We determine the strain along [010] under uniaxial stress at which the band gap of BaCaTi2O6 (Pmm2) reaches 2.061 eV within 0.005 eV, using PBE calculations in VASP 6.6.1. We considered exclusively the values 0, +1.5, +3 and +4.5 %.

Starting from +1.5 %, the result is 2.021 eV. Below target after one run, the search continues at 0 %, with a result of 2.058 eV. This value is within the tolerance, and the search stops here after two runs.